## The biaxial strain in the (0001) plane at which Si3Ge3N8 (P-6) reaches a target mean nearest-neighbour distance

For Si3Ge3N8 (P-6), we search for the biaxial strain in the (0001) plane that gives a mean nearest-neighbour distance of 1.793 Å within 0.002 Å. The calculations use PBEsol in VASP 6.6.1. Only the settings -1.5, 0, +1.5 and +3 % are open to calculation.

A first calculation at 0 % gives 1.766 Å. The value so far is too low. Since stretching a crystal usually moves its atoms apart, the next run moves to +3 %, which gives 1.792 Å. This is close enough to the target of 1.793 Å, which ends the search after two runs.